For a set of 8 crystals of three elements, a candidate with a density of states near the Fermi level of 0.47 states/eV per atom, within 0.04 states/eV per atom, was sought. The calculations were performed with the unnamed plane-wave code and RPBE, one candidate at a time. The structures used here were obtained from a preceding relaxation with PBEsol. The mean atomic mass of each candidate, which is already known, is listed in the following table.

| candidate | structure | mean atomic mass (u) |
|---|---|---|
| GaAl3As4 | P-3m1 | 56.3 |
| MnCuF4 | Cmmm | 32.4 |
| CoNi2Pt | Cmmm | 92.8 |
| MnCrF4 | Cmmm | 30.5 |
| Fe2NiRu | P4/mmm | 67.9 |
| MnNi2Pt | Cmmm | 91.9 |
| FeNi2Pt | Cmmm | 92.1 |
| LaMnZn2 | P4/mmm | 81.2 |

Among crystals of three elements, a higher mean atomic mass has been found in earlier results to go mostly with a higher density of states near the Fermi level, and the selection was guided accordingly.

The first candidate was LaMnZn2, for which a density of states near the Fermi level of 0.76 states/eV per atom was obtained.

Since the value exceeded the target, Fe2NiRu, with a lower mean atomic mass of 67.9 u, was calculated next, yielding 1.22 states/eV per atom.

Contrary to expectation, the value obtained for Fe2NiRu lies further from the target, showing that the mean atomic mass alone does not govern the outcome. The search was continued. A crystal with a lower mean atomic mass was required, since the result was too high. For MnCrF4, with 30.5 u, the calculation yielded 0.32 states/eV per atom.

A straight line through the last two results put the target at a mean atomic mass of about 36.7 u. Of the candidates left, MnCuF4 came nearest, at 32.4 u, and gave 0.45 states/eV per atom.

Since this result lies within the tolerance, the search was concluded with this crystal.